Target: a maximum zone-centre phonon frequency without LO shift of 462 cm⁻¹ (tolerance 10 cm⁻¹) among 11 crystals of space group P4/mbm. I run PET-OMat-S in UPET on one candidate after another.

I collect the volume per atom of each candidate from earlier calculations in the table below.

| candidate | volume per atom (Å³) |
|---|---|
| Zr2TaSi2 | 17.7 |
| CaY2Ge2 | 24.9 |
| La2Ni2Sn | 22.5 |
| Hf2TaSi2 | 17.3 |
| Lu2Pd2Si | 19.6 |
| Lu2Pd2Sn | 21.1 |
| Sc2Ag2Sn | 21.0 |
| Y2AgGe2 | 21.9 |
| Gd2AgGe2 | 22.5 |
| MoSO6 | 11.1 |
| Ti2IrSi2 | 14.8 |

In earlier results for crystals of space group P4/mbm, volumes per atom and maximum zone-centre phonon frequencies without LO shift mostly move in opposite directions, a larger volume per atom with a lower maximum zone-centre phonon frequency without LO shift. That guides which candidate I try. I start with CaY2Ge2: 218 cm⁻¹. That is below the target. I move to a smaller volume per atom and take Sc2Ag2Sn (21.0 Å³), which gives 228 cm⁻¹. Too low. I switch to a smaller volume per atom, choosing Hf2TaSi2 at 17.3 Å³: 444 cm⁻¹. The result is too low. Next is Ti2IrSi2, with a volume per atom of 14.8 Å³, which is smaller. It gives 466 cm⁻¹. This is the crystal I was looking for, and the search ends after four runs.